## Finding the share of Ta replaced by Nb that gives LiTaO3 (R3c) a chosen lattice parameter a

Using PBEsol in Quantum ESPRESSO 7.5, we vary the share of Ta replaced by Nb for LiTaO3 (R3c) until its lattice parameter a comes to 5.139 Å, within 0.001 Å. Keep in mind that runs can be done only at 0, 25, 50, 75 and 100 %.

At 75 %, the first result is 5.132 Å. The result lies too low. A single run shows no direction, so we add one at 100 %, giving 5.130 Å. The result moved further from the target. Going the other way, to 50 %, gives 5.134 Å. The step helped but did not go far enough. At 25 %, further along, the result is 5.136 Å. Still short of the target, so we move on to 0 %, which gives 5.139 Å. That is close enough to the target of 5.139 Å, and the search stops.